The question: which of 12 films with (110) faces has an electron affinity of 2.77 eV, within 0.10 eV? The electron affinity is calculated with r2SCAN in the unnamed plane-wave code, one candidate at a time. For each candidate, earlier calculations provide the band gap. These values are collected below.

```
candidate      crystal structure    film  band gap (eV)
WSnO4(110)                I4_1md   9.5 Å            2.1
Mg2As2O7(110)               C2/m   5.2 Å            4.2
HgZnTe2(110)               I-42d   6.7 Å            1.5
Ti3Pb2O8(110)               C2/m   5.3 Å            3.1
ScAlN2(110)               P4/mmm   4.3 Å            1.5
TiPtGe(110)         half-Heusler   4.2 Å            0.2
CdGeAs2(110)               I-42d   8.4 Å            0.8
Li2S(110)           antifluorite   4.0 Å            3.9
Pb2SeS(110)                 P4mm  15.3 Å            1.0
AlWO4(110)                  C2/m  14.5 Å            1.1
NaH(110)               rock salt  10.2 Å            3.5
InAs(110)            zinc blende  19.4 Å            0.7
```

We know something from earlier results. In films with (110) faces, the electron affinity is mostly smaller when the band gap is larger. The search uses this.

The search begins with Li2S(110), which gives 1.49 eV. Below the target, so we move to a smaller band gap. WSnO4(110) (2.1 eV) yields 4.21 eV. The linear estimate from the last two results is a band gap of about 3.1 eV. Among the remaining candidates, Ti3Pb2O8(110) is nearest, with 3.1 eV. The result is 2.74 eV. This crystal is the one sought. The search took three runs.